The search looked for a formation energy of −0.38 eV/atom, within 0.07 eV/atom, among 14 crystals that contain tantalum. Each candidate was calculated in turn in VASP 6.6.1 at the r2SCAN level.

The following table lists the mean nearest-neighbour distance of every candidate, as obtained in earlier calculations.

```
candidate    structure  mean nearest-neighbour distance (Å)
TaPt2W5          P-4m2                               2.5859
ZrTaCN            R-3m                               2.2443
TaGaO2            R-3m                               2.1483
Ta3NbC5             Cm                               2.1534
TaC          NiAs type                               2.2760
TaNbMo2As8          P1                               2.5869
Ta6As5P          P-62m                               2.5835
Ta4Fe4Bi3Sb      P-43m                               2.5922
Ta2MoO8           Cmm2                               1.8788
Ta2Nb4AsP5        Imm2                               2.5406
TaNb3C4           C2/m                               2.2313
TaNb2Ru2W         P4mm                               2.7408
Ta2NbCN2         P-6m2                               2.2390
Ta2PtW          P4/mmm                               2.7923
```

The choice of candidates followed earlier results for crystals that contain tantalum, in which a larger mean nearest-neighbour distance mostly came with a higher formation energy. The search began with TaNb2Ru2W, which gave −0.25 eV/atom. The value lay above the target, so Ta4Fe4Bi3Sb, with a smaller mean nearest-neighbour distance (2.5922 Å), followed. It gave 0.15 eV/atom. The value for Ta4Fe4Bi3Sb ran against the rule of thumb. The mean nearest-neighbour distance was therefore not the only factor. Since the value exceeded the target, the next candidate was Ta2Nb4AsP5, with a smaller mean nearest-neighbour distance of 2.5406 Å. Its result was −1.01 eV/atom. The value lay below the target, so TaNbMo2As8, with a larger mean nearest-neighbour distance (2.5869 Å), followed. It gave −0.41 eV/atom. The crystal therefore met the requirement, and the search stopped here.